The aim is to find, by calculation with PBE in CP2K, the pressure for which the mean nearest-neighbour distance of AlGa3O6 (Cm) equals 1.8356 Å within 0.0010 Å. Calculations are available at 0, 2, 4 and 8 GPa and at no other settings.

The first run, at 0 GPa, gives 1.8580 Å. So far the result is too high. It is known that pressure usually brings the atoms closer together, and this points the search toward 2 GPa. The value there is 1.8522 Å.

A straight line through the last two runs reaches the target at about 7.7 GPa. The nearest available setting is 8 GPa, which gives 1.8362 Å. Since this falls within the tolerance, the search is complete.